# Maximum zone-centre phonon frequency without LO shift among crystals that contain indium

We search 13 crystals that contain indium for a maximum zone-centre phonon frequency without LO shift of 659.51 cm⁻¹, within 20.00 cm⁻¹, calculating one candidate at a time with PET-MAD-S 1.6 in UPET 0.3.1.

The following table gives each candidate with its bulk modulus, taken from earlier calculations.

```json
[
  {"candidate": "NaInF4", "structure": "R-3m", "bulk modulus (GPa)": 69.24},
  {"candidate": "Al3In3Sb4P2", "structure": "P3m1", "bulk modulus (GPa)": 52.22},
  {"candidate": "InP", "structure": "rock salt", "bulk modulus (GPa)": 78.35},
  {"candidate": "LuAlIn2", "structure": "P4/mmm", "bulk modulus (GPa)": 64.91},
  {"candidate": "InB5N6", "structure": "Cm", "bulk modulus (GPa)": 247.87},
  {"candidate": "YScIn2N4", "structure": "Pmmm", "bulk modulus (GPa)": 185.49},
  {"candidate": "In2TeSe", "structure": "R-3m", "bulk modulus (GPa)": 45.57},
  {"candidate": "In5Sb4As", "structure": "R3m", "bulk modulus (GPa)": 45.75},
  {"candidate": "Sc2AlInN4", "structure": "R3m", "bulk modulus (GPa)": 212.38},
  {"candidate": "Sc2InN3", "structure": "P-3m1", "bulk modulus (GPa)": 193.51},
  {"candidate": "InCu2Sb", "structure": "P-6m2", "bulk modulus (GPa)": 82.89},
  {"candidate": "Al2In5N7", "structure": "R-3m", "bulk modulus (GPa)": 204.12},
  {"candidate": "Al3In2As3P2", "structure": "R3m", "bulk modulus (GPa)": 66.30}
]
```

Among crystals that contain indium, a higher bulk modulus has mostly gone with a higher maximum zone-centre phonon frequency without LO shift in earlier results, and the search uses this as a guide.

Starting with In2TeSe, the result is 127.91 cm⁻¹.

The value is too low, so we turn to YScIn2N4, whose bulk modulus is higher at 185.49 GPa. Its result is 584.78 cm⁻¹.

Joining the last two results by a straight line gives about 208.38 GPa as the bulk modulus for the target. Sc2AlInN4, with 212.38 GPa, is nearest among those left and gives 722.05 cm⁻¹.

From a straight line through the two latest results, the target corresponds to a bulk modulus of roughly 200.13 GPa. Among the remaining crystals, Al2In5N7 (204.12 GPa) is closest. Its result is 642.49 cm⁻¹.

This crystal satisfies the tolerance and is the one looked for, and the search concludes after four runs.